For TiSi3O8 (P3m1), which share of Si replaced by Sn gives a formation energy of −2.9849 eV/atom, within 0.0600 eV/atom? We answer this with calculations in the unnamed plane-wave code, using r2SCAN. Calculations can be run only at the following settings: 0, 33.3, 66.7 and 100 %.

The search starts at 33.3 %. The result there is −2.6200 eV/atom. The result exceeds the target, but it does not tell us which way to go. A second run at 100 % gives −1.8006 eV/atom. A linear estimate from the last two runs puts the target at roughly 4 %. We therefore run at 0 %, the closest available setting, and obtain −3.0210 eV/atom. The result falls within the tolerance, so no further runs are needed. In all, three runs were made.